Adjusting pressure to reach a target volume per atom for PbS (rock salt)

Using GPAW with r2SCAN, we determined which pressure brings the volume per atom of PbS (rock salt) to 26.16 Å³, allowing a deviation of 0.06 Å³. Runs are available at 0, 1, 2 and 3 GPa and at no other settings.

A calculation at 0 GPa gives a value of 26.56 Å³. The current value is too high. As pressure lowers the volume per atom, the appropriate next setting is 1 GPa, and this yields 26.12 Å³. With the target of 26.16 Å³ now matched within the tolerance, the search ends after two runs. Interpolation between the calculated points suggests that exactly 26.16 Å³ corresponds to approximately 0.91 GPa.